# Searching among crystals that contain gallium for a chosen minimum direct gap

The question is which of 8 crystals that contain gallium has a minimum direct gap of 1.896 eV, to within 0.030 eV. Candidates are calculated one after the other with G0W0@PBEsol in VASP. Before these calculations, all structures had been relaxed with PBE+D3(BJ). For each candidate the mean atomic mass is known in advance, as listed below.

```
candidate  structure  mean atomic mass (u)
GaInS2           R3m                 62.17
Ga2PBr           R3m                 62.58
Ga4SeS3         P3m1                 56.76
GaSe           P-6m2                 74.35
GaS              R3m                 50.89
GaBP2            R3m                 35.62
GaSe             R3m                 74.35
ScGaS3          P3m1                 42.17
```

For crystals that contain gallium, the minimum direct gap has mostly decreased as the mean atomic mass increased in earlier results. The choice of the next candidate follows this pattern.

The search starts with GaS, which gives 2.547 eV.

The value exceeds the target, so the search moves to a higher mean atomic mass. The next candidate, GaSe (P-6m2), has 74.35 u. It yields 1.590 eV.

Drawing a straight line through the two latest results gives a mean atomic mass of roughly 66.85 u. Among those left, Ga2PBr lies nearest, at 62.58 u. It yields 1.901 eV.

This is the crystal that was looked for. No further candidate needs to be examined.